# The maximum zone-centre phonon frequency without LO shift of WMoTe2Se2 (P3m1) as a function of biaxial strain in the (0001) plane

This section follows a search for the biaxial strain in the (0001) plane at which the maximum zone-centre phonon frequency without LO shift of WMoTe2Se2 (P3m1) equals 332.55 cm⁻¹ within 0.50 cm⁻¹, using r2SCAN+rVV10 in the unnamed code. We cannot choose the setting freely, because runs are possible only at 0, +0.75, +1.5 and +2.25 %.

The search begins at +1.5 %, where the value is 335.70 cm⁻¹. This value lies above the target. One run alone does not tell us in which direction to go, so we try +2.25 % next and obtain 332.29 cm⁻¹. The result therefore meets the target of 332.55 cm⁻¹ within the tolerance, and we end the search. An interpolation between the runs suggests that the value would be exactly 332.55 cm⁻¹ at about +2.193 %.